We want to find, among 13 crystals that contain sodium, one whose elastic constant C44 is 68.5 GPa to within 3.0 GPa. Each candidate is calculated in turn with SevenNet-l3i5 in SevenNet 0.13.0.

We begin from the formation energy of each candidate, known from earlier calculations and shown in the table below.

| candidate | formation energy (eV/atom) |
|---|---|
| Na2OsSe4 (P-62m) | −0.3945 |
| NaLaZr2O6 (P4/mmm) | −3.0860 |
| NaLiO2 (P3m1) | −1.1619 |
| NaLiTa2O6 (R32) | −2.6559 |
| NaTi2BiO6 (P4/mmm) | −2.3816 |
| Na3Ga2In3N6 (P-6) | 0.1492 |
| NaLiS2 (P6_3/mmc) | −0.8171 |
| NaLiS (half-Heusler) | −1.1472 |
| NaYSi2O6 (P4/mmm) | −2.6706 |
| NaYSn2O6 (P4/mmm) | −1.9827 |
| Na3LiO2 (R-3m) | −1.1112 |
| Na3AsS4 (P-43m) | −0.7429 |
| NaAlSi (P4/nmm) | −0.1158 |

Earlier results help here. Among crystals that contain sodium, those whose formation energy is higher mostly have an elastic constant C44 that is lower, and this guides the choice. For Na3AsS4, the first candidate, the result is 0.5 GPa. The value lies below the target, so the next candidate should have a lower formation energy. We choose NaTi2BiO6 (−2.3816 eV/atom) and obtain 68.1 GPa. That settles the search: this crystal is the one that was looked for.